## Target Debye temperature among crystals of three elements

We search 14 crystals of three elements for a Debye temperature of 740 K within 20 K. The Debye temperature of each candidate is calculated separately with PBE in VASP.

Previous calculations give the volume per atom of all candidates. They are shown in the following table.

```
candidate	structure	volume per atom (Å³)
Zn2CdO3	P3m1	13.82
YSc2N3	Immm	12.63
GeSiC2	P-4m2	11.32
Ga3AsP2	P3m1	21.77
LiAgCl2	P4/mmm	20.42
ZnNi3C	Pm-3m	10.75
Sc3Cu2Ru	P-3m1	17.06
La4BiSb	I4mm	33.66
Ti2N2O	I4/mmm	14.32
Ga3SbP2	Imm2	23.57
Si6GeSn	P-42m	22.49
RbGeBr3	cubic perovskite	34.54
Si2Te3S	C2	32.52
CuAgCl2	P3m1	23.21
```

Among crystals of three elements, a larger volume per atom mostly goes with a lower Debye temperature. This is known from earlier results. We use it to choose the next candidate.

The first calculation, for Ga3AsP2, gives 388 K. The value lies below the target. The next choice is GeSiC2, with a smaller volume per atom of 11.32 Å³. It gives 876 K. A linear estimate from the last two results places the target near a volume per atom of 14.23 Å³. The closest remaining candidate is Ti2N2O, at 14.32 Å³, which gives 509 K. A linear estimate gives a volume per atom of about 12.43 Å³. Among the remaining candidates, YSc2N3 comes closest at 12.63 Å³. It gives 748 K. This value is within the tolerance. The search ends with this crystal, after four runs.